## Search over biaxial strain in the (100) plane for a target mean nearest-neighbour distance in La2Ga5In5Co (I-4m2)

Using PBE in the unnamed code, the biaxial strain in the (100) plane is varied until the mean nearest-neighbour distance of La2Ga5In5Co (I-4m2) lies within 0.0010 Å of 2.7629 Å. The available settings were limited to -1, -0.5, 0, +0.5 and +1 %.

The first run, at 0 %, gives 2.7779 Å.
With the value too high, the choice of the next setting follows from the fact that stretching a crystal usually moves its atoms apart. It is −0.5 %, with a result of 2.7702 Å.
According to a straight line through the two latest runs, the target should be met near −0.97 %. The nearest setting, −1 %, gives 2.7624 Å.
Here the target of 2.7629 Å is met within the tolerance, after three runs in total.